The question here is at which biaxial strain in the (001) plane the strain normal to the plane of Ti2Pd (I4/mmm) reaches 2.34 %, within 0.20 %. Calculations with PBEsol in GPAW are used to answer it. Calculations can be run only at the following settings: -1.5, -0.75, +0.75 and +1.5 %.

At +0.75 %, the first calculation gives -0.94 %.

So far the result is too low. It is known that a crystal that is stretched in a plane usually gets thinner across it, and this points to -1.5 % as the next setting. That run gives 2.23 %.

That is within the accepted range of the target, so the search finishes here.